The task is to find, among 9 crystals that contain nitrogen, one whose minimum direct gap equals 2.528 eV within 0.100 eV. Each candidate is calculated in turn with VASP 6.6.1 at the LDA+SOC level. All crystal structures had first been relaxed with r2SCAN before the values were calculated. The candidates are listed below together with their known mean atomic mass.

```
candidate	structure	mean atomic mass (u)
Mg2SiGeN4	I-4	25.7
LaN	wurtzite	76.5
HfCdN2	P3m1	79.7
Cd2SiGeN4	I-4	47.7
Ca2SiGeN4	I-4	29.6
YN	P6_3/mmc	51.5
HfZnN2	P3m1	68.0
Ba2SiGeN4	I-4	53.9
MgHfN2	P3m1	57.7
```

Among crystals that contain nitrogen, those with a higher mean atomic mass have mostly been found to have a smaller minimum direct gap. The choice is guided accordingly. The first candidate is MgHfN2, and its minimum direct gap comes out as 3.076 eV. Too high a value calls for a higher mean atomic mass, and LaN, with 76.5 u, is calculated next, yielding 1.441 eV. A straight line through the last two results puts the target at a mean atomic mass of about 64.0 u. Of the candidates left, HfZnN2 comes nearest, at 68.0 u. It gives 2.488 eV. This is the crystal that was sought, and the search ends after three runs.